**Volume per atom of Pb2TeSe (P4mm) as a function of strain along [001] under uniaxial stress**

Calculations with PBEsol in VASP 6.6.1 were used to determine the strain along [001] under uniaxial stress at which the volume per atom of Pb2TeSe (P4mm) reaches 31.273 Å³, within 0.030 Å³. No settings other than -1, -0.5, 0, +0.5 and +1 % were considered in the calculations.

At -0.5 %, the first run yields 31.146 Å³. The next run used +0.5 %, which gave 31.401 Å³. This setting was chosen on the side indicated by physics, since stretching a crystal usually gives it more volume and the preceding value was too low.

The target is estimated at about 0.00 % by a straight line through the two latest runs. The nearest setting that can be used is 0 %, and it gives 31.274 Å³. The deviation from the target is within the tolerance. The search was therefore closed.